Finding the biaxial strain in the (100) plane that gives Ta2O5 (Pmmn) the wanted band gap

At what biaxial strain in the (100) plane does the band gap of Ta2O5 (Pmmn) come to 2.505 eV, within 0.020 eV? This is settled by calculations with VASP 6.6.1 using PBE. It should be kept in mind that the available settings are limited to -0.75, 0, +0.75 and +1.5 %.

A calculation at +0.75 % provides the starting value of 2.404 eV.

Being too low, the value calls for a second run to find the direction, and at 0 % this yields 2.300 eV.

A linear estimate based on the two latest runs gives roughly +1.48 %, and the calculation at the closest available setting, +1.5 %, returns 2.494 eV.

Since this meets the target of 2.505 eV within the tolerance, the search ended here, having required three runs in all.